The maximum zone-centre phonon frequency without LO shift of Sb2Te3 (R-3m) should come to 174.8 cm⁻¹, give or take 0.7 cm⁻¹. We vary the biaxial strain in the (0001) plane and compute the maximum zone-centre phonon frequency without LO shift with PBE+D3(BJ) in VASP. Calculations exist for -2, -1, 0, +1 and +2 % and for no other settings.

We start at +1 %. The result is 163.9 cm⁻¹. This is too low. One run does not show which way to go, so we try +2 %. It gives 160.3 cm⁻¹.

The linear estimate is about -2.0 %. We use -2 %, the nearest setting, and obtain 174.9 cm⁻¹. That matches 174.8 cm⁻¹ within the tolerance, and the search is done.